The task is to find the strain along [111] under uniaxial stress at which the transverse strain of InTe (rock salt) reaches 0.877 %, within 0.090 %. We answer this with PET-OMAD-S calculations in UPET. Runs can only be done at the following settings: -2.4, -1.2, +1.2 and +2.4 %.

The first setting is +1.2 %, which gives -0.427 %. The result so far is too low. Since a crystal that is stretched in one direction usually shrinks across it, the next run uses -1.2 %, which gives 0.443 %.

The linear estimate from the last two runs is about -2.4 %. At -2.4 %, the nearest available setting, we get 0.909 %. That is close enough to 0.877 %, and the search ends after three runs.

The following table gives each run mentioned so far, in the order in which it was made.

```
strain (%)  transverse strain (%)
1.2                        -0.427
-1.2                        0.443
-2.4                        0.909
```